Here the task is to find, among 10 crystals of space group I4/mmm, a crystal with a basal-plane product of resistivity and mean free path of 10.6 ×10⁻¹⁶ Ω m², within 0.3 ×10⁻¹⁶ Ω m². The basal-plane product of resistivity and mean free path is calculated in VASP with PBEsol, candidate by candidate.

Earlier calculations give the volume per atom of each candidate, as listed below.

| candidate | volume per atom (Å³) |
|---|---|
| LaNi2B2C | 11.38 |
| CaFe2Sb2 | 20.05 |
| InAu3 | 17.89 |
| ZrV2Si2 | 14.94 |
| ZrPb3 | 26.07 |
| YPd2B2C | 12.39 |
| Co2NiCu | 10.63 |
| Zr2HfN3 | 11.65 |
| BaRu2As2 | 20.71 |
| VSi2 | 12.52 |

Since earlier results for crystals of space group I4/mmm mostly pair a larger volume per atom with a larger basal-plane product of resistivity and mean free path, the candidates are chosen accordingly.

For BaRu2As2, the first candidate, the calculated basal-plane product of resistivity and mean free path is 24.4 ×10⁻¹⁶ Ω m². Since the value is too high, Co2NiCu is chosen next for its smaller volume per atom of 10.63 Å³. It yields 6.2 ×10⁻¹⁶ Ω m². A linear estimate from the last two results places the target near a volume per atom of 13.07 Å³. The closest remaining candidate is VSi2, at 12.52 Å³, which yields 10.7 ×10⁻¹⁶ Ω m². This crystal is therefore the one sought, and the search ends.